**Finding a target effective hole mass among crystals that contain gallium**

This search goes through 11 crystals that contain gallium, calculating the effective hole mass of each in turn with HSE06 in VASP, until one reaches 0.47 mₑ within 0.04 mₑ. Earlier calculations give the minimum direct gap of each candidate:

```
candidate      structure  minimum direct gap (eV)
ScAlGa2O6           C2/m                    3.618
Al3Ga2InSb6         P3m1                    0.622
GaBiTeO6            P312                    3.812
GaAlAs2             P3m1                    1.679
Al3GaP4             Amm2                    2.306
GaBN2              P-4m2                    4.891
LiMg2GaS4          I-42m                    4.397
AlGaAu2S4            I-4                    1.504
Ga2BP3              Imm2                    1.923
GaN          zinc blende                    3.057
Mg2GaAgS4          I-42m                    3.354
```

Earlier results for crystals that contain gallium show that those with a larger minimum direct gap mostly have a larger effective hole mass. This guides the choice.

With Mg2GaAgS4 as the starting point, the result is 1.92 mₑ. Since the result exceeds the target, Al3Ga2InSb6 follows, with a smaller minimum direct gap of 0.622 eV, and yields 0.18 mₑ. Drawing a straight line through the last two points suggests a minimum direct gap of roughly 1.077 eV, so AlGaAu2S4 (1.504 eV) is next. It gives 0.56 mₑ. Outcome: no crystal found. The results and the guiding rule point to a minimum direct gap between 0.622 eV and 1.504 eV for the wanted crystal, with 0.47 mₑ as the aim, yet no untried candidate lies in that interval. Runs made: three runs. Closest result: 0.56 mₑ, for AlGaAu2S4.